Which of 10 crystals that contain silicon has a minimum direct gap of 5.73 eV, within 0.20 eV? The minimum direct gap is calculated with BLYP in VASP, one candidate at a time. For each candidate, the formation energy is known from earlier calculations:

| candidate | formation energy (eV/atom) |
|---|---|
| TiSiC2 (P-4m2) | −0.195 |
| Zr3Si3N8 (R-3m) | −0.877 |
| SiGe (P3m1) | 0.032 |
| SiO2 (rutile) | −2.570 |
| SiO2 (fluorite) | −1.459 |
| SiO2 (C222_1) | −2.898 |
| ZrSiC2 (R3m) | −0.129 |
| GeSiC2 (R3m) | 0.091 |
| SiO2 (P6_222) | −2.882 |
| HfSiC2 (R3m) | −0.183 |

Earlier results for crystals that contain silicon show that those with a higher formation energy mostly have a smaller minimum direct gap. This trend guided the choice of candidates.

The first candidate is HfSiC2, with a minimum direct gap of 1.35 eV.

Since the value is below the target, SiO2 (P6_222) is chosen for its lower formation energy of −2.882 eV/atom. Its result is 5.69 eV.

This is the crystal that was looked for, and the search ends.